**Finding the biaxial strain in the (0001) plane that gives Zn3Te2Se (P3m1) a chosen mean nearest-neighbour distance**

The question here is which biaxial strain in the (0001) plane brings the mean nearest-neighbour distance of Zn3Te2Se (P3m1) to 2.544 Å, with a tolerance of 0.002 Å. The runs were done with Stillinger-Weber in LAMMPS. Runs are possible only at the following settings: -2, -1, 0, +1 and +2 %.

At 0 %, the first result is 2.552 Å.

The current result is too high. We know that stretching a crystal usually moves its atoms apart, so we move to -1 %, and the value there is 2.544 Å.

That is within the tolerance, which ends the search after two runs.